Dependence of the transverse strain of BaTiO3 (P4mm) on strain along [110] under uniaxial stress

Calculations with vdW-DF-C09 in SIESTA are used to find the strain along [110] under uniaxial stress at which BaTiO3 (P4mm) has a transverse strain of 0.350 %, within 0.070 %. No settings other than -2.4, -1.2, +1.2 and +2.4 % can be used for runs.

The first run, at +1.2 %, gives -0.344 %.
The value obtained so far is too low. Since a crystal that is stretched in one direction usually shrinks across it, -1.2 % was run next, and 0.346 % was obtained.
The target of 0.350 % is thereby met within the tolerance. No further runs are needed.